This memo tracks a search: for GePbC2 (P-4m2), what strain along [110] under uniaxial stress brings the uniaxial stress to -2.389 GPa within 0.300 GPa? Each run uses PBEsol in VASP 6.6.1. Keep in mind that the calculations can only be done at -2, -1, +1 and +2 %.

Starting point: +1 %, which gives 1.674 GPa.
So far the result is too high. We know that more stretching needs more tensile stress, so that points to -1 % as the next setting. It gives -1.614 GPa.
The step helped but did not reach the target, so the next run goes further, to -2 %. It comes out at -3.165 GPa.
Bottom line: no available setting meets the tolerance. The results for neighbours -2 % and -1 % sit on either side of -2.389 GPa. The nearer one is -1 %, at -1.614 GPa, and a straight-line fit between the two reaches the target at about -1.5 %.